Search among sheets that contain molybdenum for a target ionisation energy

Target: an ionisation energy of 4.912 eV, within 0.100 eV. Candidates: 15 sheets that contain molybdenum. Method: rev-vdW-DF2 in VASP, one candidate per run.

From earlier calculations, the mean nearest-neighbour distance is known for each candidate. The values are:

```
candidate	form	mean nearest-neighbour distance (Å)
MoTeSe	single layer	2.608
MoSeS	single layer	2.448
CdMoTeO6	single layer	1.878
WMoSe4	2 layers	2.541
WMoTe2S2	single layer	2.512
WMoBr4O4	2 layers	2.056
WMoSe3S	2 layers	2.476
WMoTe4	2 layers	2.731
WMoTeSe3	2 layers	2.572
W2MoSe2S4	single layer	2.437
MoSnO5	single layer	1.876
WMoS4	single layer	2.410
WMoTe2Se2	single layer	2.602
MoBr2O2	single layer	2.038
Hg2MoO4	2 layers	1.917
```

Among sheets that contain molybdenum, a larger mean nearest-neighbour distance has mostly gone with a lower ionisation energy in earlier results. The search uses this as a guide.

Run 1: MoSeS, with an ionisation energy of 5.790 eV. The value is too high. The candidate MoTeSe has a larger mean nearest-neighbour distance, 2.608 Å, and its result is 5.238 eV. The last two results define a straight line that reaches the target at a mean nearest-neighbour distance of about 2.702 Å. The next candidate, WMoTe4 (2.731 Å), gives 4.966 eV. This crystal is the one sought, and the search stops after three runs.